## Finding the biaxial strain in the (110) plane at which GaN (zinc blende) reaches a target density

To find the biaxial strain in the (110) plane that brings the density of GaN (zinc blende) to 5.690 g/cm³ (tolerance 0.020 g/cm³), we ran a series of PET-OMat-S calculations in UPET. Only the settings -2.4, -1.2, 0, +1.2 and +2.4 % are accessible in the present set of runs.

We started at 0 %, which gives 5.913 g/cm³.

At this stage the result was too high. It is known that stretching a crystal usually lowers its density, so +2.4 % was chosen next, giving 5.697 g/cm³. Since this result is within the tolerance, no further runs were needed. In total, the search took two runs.